For Al6CuAg (P4/mmm), at which biaxial strain in the (001) plane does the mean nearest-neighbour distance come to 2.736 Å within 0.001 Å? This is settled by PET-OMAD-S calculations in UPET 0.3.1. For reference, the available settings are -0.8, 0, +0.8 and +1.6 %, and no others.

Starting at +0.8 %, the result is 2.756 Å. Current result too high. Physically, stretching a crystal usually moves its atoms apart. That points towards 0 %, which returns 2.748 Å. Drawing a straight line through the last two points puts the target near -1.20 %. We run the nearest available setting, -0.8 %, and get 2.736 Å. That is within the tolerance of the target, so the search stops here after three runs.

Summary of the runs, in chronological order:

```
strain (%)  mean nearest-neighbour distance (Å)
0.8                                       2.756
0                                         2.748
-0.8                                      2.736
```